**A search of crystals that contain sulfur for a given elastic constant C13**

The question in this section is which of 11 crystals that contain sulfur has an elastic constant C13 of 13.52 GPa, to within 0.80 GPa. The elastic constant C13 was calculated one candidate at a time with PBE+D3(BJ) in VASP. For each of the candidates, the formation energy is known from previous calculations. These values are given below.

<table>
<tr><th>candidate</th><th>formation energy (eV/atom)</th></tr>
<tr><td>CeZrS2O2 (R3m)</td><td>-2.5427</td></tr>
<tr><td>GeS2 (I-42d)</td><td>-0.4202</td></tr>
<tr><td>MoSeS (P6_3mc)</td><td>-0.8387</td></tr>
<tr><td>Sb2Te2S (R3m)</td><td>-0.1710</td></tr>
<tr><td>TaSeS (P6_3mc)</td><td>-0.9901</td></tr>
<tr><td>Sb2S3 (R-3m)</td><td>-0.3389</td></tr>
<tr><td>ZrTi2S6 (P-3m1)</td><td>-1.4645</td></tr>
<tr><td>Hf4SeS7 (P3m1)</td><td>-1.6504</td></tr>
<tr><td>Al2SeS (P3m1)</td><td>-0.7767</td></tr>
<tr><td>Re2Se3S (P3m1)</td><td>-0.1730</td></tr>
<tr><td>ZrPtS4 (P3m1)</td><td>-1.0433</td></tr>
</table>

For crystals that contain sulfur, earlier results suggest that a higher formation energy usually goes with a higher elastic constant C13. This trend helped to decide which candidate to try next.

The calculation for GeS2, the first candidate, gives 28.27 GPa.

The value is above the target, so the next candidate has a lower formation energy. This is ZrTi2S6 (-1.4645 eV/atom), which gives 9.89 GPa.

Based on a straight line through the last two results, the formation energy needed is about -1.2583 eV/atom. The closest remaining candidate is ZrPtS4 (-1.0433 eV/atom), giving 16.46 GPa.

The closest result obtained was 16.46 GPa, for ZrPtS4. According to the trend in the results and the guiding rule, a formation energy between -1.4645 eV/atom and -1.0433 eV/atom would be needed, but no candidate left to try had a value in that range, and so the search was brought to an end at this point.